Here I looked for the strain along [110] under uniaxial stress that gives ZnPdW6 (P4/mmm) a density of 17.509 g/cm³, allowing a deviation of 0.006 g/cm³. All runs used PET-OMAD-S in UPET. Since the calculations can only be done at -2.4, -1.6, -0.8 and 0 %, the question really comes down to which of these settings gets closest.

A first run at 0 % gives 17.474 g/cm³.

The current result is too low, and stretching a crystal usually lowers its density. Putting those two together, the next setting to try was -0.8 %. It gave 17.511 g/cm³. That is close enough to 17.509 g/cm³, so no further runs were needed.